Finding the pressure for a target mean nearest-neighbour distance in Zn2InCuSe4 (I-42m)

The goal is the pressure at which Zn2InCuSe4 (I-42m) has a mean nearest-neighbour distance of 2.4474 Å, to within 0.0010 Å. Runs use PBE in the unnamed code. Only the settings 0, 0.5, 1, 1.5 and 2 GPa are available for runs.

The search begins at 0 GPa, with a result of 2.4760 Å. So far the result is too high. It is known that pressure usually brings the atoms closer together, so 0.5 GPa is the next setting to try. It gives 2.4684 Å. A straight line through the two latest runs hits the target near 1.88 GPa, so the next run is at 2 GPa. It gives 2.4475 Å. This meets the target of 2.4474 Å within tolerance, and the search ends after three runs in total.